Among 9 crystals of three elements, I want one whose band gap is 2.397 eV, within 0.200 eV. I run r2SCAN in GPAW, one candidate after another. The geometries come from an earlier PBE relaxation. The table gives the known mean atomic mass of every candidate.

```
candidate	mean atomic mass (u)
ZnCdO2 (P-4m2)	52.45
Al3SbAs2 (P3m1)	58.76
GaAuSe2 (P3m1)	106.16
TaVP2 (Imm2)	73.46
NaLiS (half-Heusler)	20.66
Al2GaP3 (Cmc2_1)	36.10
HgCdTe2 (P-4m2)	142.05
HfSi3O8 (Immm)	32.56
LiPN2 (I-42d)	16.48
```

Among crystals of three elements, a higher mean atomic mass has mostly gone with a smaller band gap in earlier results. This guides my choice.

Starting with HfSi3O8: 4.248 eV. That is above the target. Next is TaVP2, with a higher mean atomic mass of 73.46 u. Result: 0.000 eV. The last two results, joined by a straight line, point to a mean atomic mass of about 50.38 u. I pick ZnCdO2, at 52.45 u, and get 0.336 eV. Too low a result was obtained, and the next candidate, Al2GaP3, was picked for its lower mean atomic mass of 36.10 u. Its result is 2.108 eV. I found no match. From the results so far and the rule behind the search, the crystal I want should have a mean atomic mass between 32.56 u and 36.10 u, but none of the untried candidates falls in that range. The closest was Al2GaP3, at 2.108 eV.